This section searches for the biaxial strain in the (0001) plane that brings the minimum direct gap of W2TeSe3 (P3m1) to 1.37 eV, within 0.04 eV. All runs use M06-SX in VASP. We first relax all structures with r2SCAN+rVV10 and then carry out the calculations on them. For this question, the available settings are -3, -1.5, 0, +1.5 and +3 %, and we cannot compute any values in between.

The search starts at 0 %, where the result is 1.60 eV. We are above the target but cannot yet tell which way to go, so we run at +3 % as well. This gives 1.18 eV. We fit a straight line to the last two runs and find the target at roughly +1.6 %. Running at +1.5 %, the nearest available setting, gives 1.37 eV. The result falls within the tolerance, so no further run is needed.